## Searching over the share of Te replaced by Se for a wanted volume per atom of HgTe (zinc blende)

At which share of Te replaced by Se does the volume per atom of HgTe (zinc blende) reach 32.40 Å³? We allow a tolerance of 0.30 Å³ and find the answer with PBE calculations in VASP. To answer this, we work with a short list of settings: 0, 25, 50, 75 and 100 %. No other settings can be used for the runs.

The search starts at 0 %, where the result is 36.87 Å³. A value that is too high at an extreme setting narrows the search a good deal: only the settings on one side are left. Following this, we move on to 50 %. The calculation gives 33.80 Å³.

A linear estimate from the last two runs puts the target at about 73 %. The nearest setting we can use is 75 %, which gives 32.30 Å³. That result lies within the tolerance, and we can stop here. The search took three runs.